### Biaxial strain in the (001) plane required for a given minimum direct gap of BaTiO3 (P4mm)

Target: a minimum direct gap of 2.32 eV for BaTiO3 (P4mm), within 0.02 eV. Variable: biaxial strain in the (001) plane. Method: PBE in Quantum ESPRESSO. The available settings are restricted to -1, 0, +1 and +2 %.

The search starts at 0 %, which gives 2.38 eV. The value is too high. With a single run the direction is unknown, so a second run follows at −1 %, giving 2.49 eV. By a linear estimate through the last two points, the target lies at about +0.5 %. The next run uses +1 % and yields 2.29 eV. Between 0 % and +1 % there is no further setting, and the target of 2.32 eV lies between their two results. Neither result is within the tolerance. The best available result is 2.29 eV for +1 %. A straight line through both results crosses 2.32 eV at about +0.7 %.

The following table records each run in the sequence in which it was performed.

| strain (%) | minimum direct gap (eV) |
|---|---|
| 0 | 2.38 |
| −1 | 2.49 |
| 1 | 2.29 |